Among 10 crystals of two elements, the one with a maximum lasting d-shell moment of 0.28 μB is to be found, to within 0.02 μB. The candidates are calculated one at a time in w2dynamics with PBEsol+DMFT. A different method, r2SCAN, had been used to relax the crystal structures before these calculations were made. The DMFT results are for the paramagnetic state at 600 K.

For each candidate, the maximum instantaneous d-shell moment has been calculated before. The values are as follows.

| candidate | structure | max. instantaneous moment of a d shell (μB) |
|---|---|---|
| FeSn2 | I4/mcm | 2.158 |
| In3Rh2 | P-3m1 | 1.134 |
| Fe2S3 | R-3c | 1.665 |
| Nb3Sb | Pm-3n | 1.738 |
| RuPb2 | P4/mmm | 1.500 |
| VSe | WC type | 2.045 |
| FeSe4 | C2/m | 1.552 |
| Ti2O | CdI2 type | 1.575 |
| TaPd8 | I4/mmm | 0.726 |
| V7Cu | Im-3m | 1.959 |

From earlier results it is known that, for crystals of two elements, the maximum lasting d-shell moment is mostly larger when the maximum instantaneous d-shell moment is larger. This rule, which is limited to crystals of two elements, is followed here.

A value of 0.32 μB is obtained for Fe2S3, the first candidate.

A smaller maximum instantaneous d-shell moment should bring the value down, so FeSe4 is chosen, with 1.552 μB. Its result is 0.27 μB.

This result lies within the tolerance, and the search among the crystals is stopped here after two runs.